### Finding the pressure that gives AgI (wurtzite) a chosen mean nearest-neighbour distance

We want to know at which pressure the mean nearest-neighbour distance of AgI (wurtzite) reaches 2.7654 Å, within 0.0040 Å. We answer this with PBEsol calculations in VASP 6.6.1. Runs are available at 0, 1, 2 and 4 GPa and at no other settings.

The search opens with a run at 4 GPa, which gives 2.7035 Å. The value obtained so far is too low. Since pressure usually brings the atoms closer together, the next run uses 1 GPa, which gives 2.7668 Å. With this result inside the tolerance, we stop after two runs.